Finding the biaxial strain in the (001) plane that gives B2AsN (P-4m2) the wanted density

Using the unnamed code with PBEsol, I searched for the biaxial strain in the (001) plane at which the density of B2AsN (P-4m2) comes to 4.801 g/cm³, within 0.006 g/cm³. The runs are limited to the following settings: 0, +0.5, +1 and +1.5 %.

Starting at 0 % gives 4.877 g/cm³. The value so far is too high. Since stretching a crystal usually lowers its density, the next run goes to +0.5 %, which gives 4.838 g/cm³. A linear estimate gives about +0.97 %. The closest available setting is +1 %, with 4.802 g/cm³. That meets the target of 4.801 g/cm³ within the tolerance. The search is finished.